Our target is a density of 9.630 g/cm³ for Cu3AuSn4 (C2), with a tolerance of 0.009 g/cm³. The setting we vary is the biaxial strain in the (001) plane, and each run uses LDA in the unnamed plane-wave code. Calculations are available only at the following settings: -1, -0.5, 0, +0.5 and +1 %.

We start at 0 % and obtain 9.532 g/cm³.

The current value is too low. Since stretching a crystal usually lowers its density, the next setting has to lie on the side that corrects this, which is -1 %. It gives 9.629 g/cm³. With that, the target is reached within the tolerance and the workflow stops.